**Log: Drude plasma energy of MoP (WC type) as a function of pressure**

I want to find the pressure at which the Drude plasma energy of MoP (WC type) reaches 5.69 eV, within 0.02 eV, using r2SCAN calculations in the unnamed plane-wave code. Runs are possible at 0, 4, 8 and 16 GPa and at no other setting.

Run 1 at 0 GPa: 5.50 eV. My starting point was already at the end of the range, and the result there was too low. That leaves only one direction to go, so the next run was 4 GPa, which gave 5.60 eV.

The linear estimate from the last two runs is about 7.6 GPa. I used 8 GPa, the closest setting, and got 5.70 eV. Close enough to 5.69 eV. Search done.